The task is to find the thickness of a film with (010) faces that brings the minimum direct gap of CdSiN2 (Pna2_1) to 3.705 eV within 0.005 eV. I use HISS in the unnamed code for each run. The structures used here had already been relaxed with HSE06. Runs are only possible at 6.7, 10, 13.3 and 16.7 Å.

At 10 Å I obtain 3.615 eV. Too low. I need a second run to see which way to move, and at 13.3 Å I obtain 3.679 eV. That moved toward the target but fell short. I continue to 16.7 Å and get 3.705 eV. With 3.705 eV at 16.7 Å, the target of 3.705 eV is reached, after three runs in total.

The following table gathers the runs in sequence, from the first to the last.

<table>
<tr><th>thickness (Å)</th><th>minimum direct gap (eV)</th></tr>
<tr><td>10</td><td>3.615</td></tr>
<tr><td>13.3</td><td>3.679</td></tr>
<tr><td>16.7</td><td>3.705</td></tr>
</table>